This entry determines the pressure at which the mean nearest-neighbour distance of IrMoSiGe (Pmm2) reaches 2.5610 Å, within 0.0020 Å, using PET-OMAD-S calculations in UPET. Runs exist for 0, 3, 6 and 9 GPa only.

The first run, at 6 GPa, gives 2.5699 Å. At this point the value is too high. From physics, pressure usually brings the atoms closer together, so 9 GPa comes next, with a result of 2.5602 Å. That result meets the target of 2.5610 Å within the tolerance, so no further runs are needed.